For Cu3Au3Sn5Bi (P3m1), the biaxial strain in the (0001) plane that gives a volume per atom of 21.51 Å³ within 0.03 Å³ is determined with PBEsol, using VASP 6.6.1. Calculations can be carried out at 0, +0.8, +1.6 and +2.4 % and at no other settings.

At 0 %, a value of 20.84 Å³ is obtained in the first run. The value obtained so far is too low. Since stretching a crystal usually gives it more volume, +0.8 % was run next, and 21.05 Å³ was obtained. A straight line through the last two runs reaches the target at about +2.55 %. The nearest available setting, +2.4 %, gives 21.52 Å³. This is within the tolerance, and the search ends after three runs.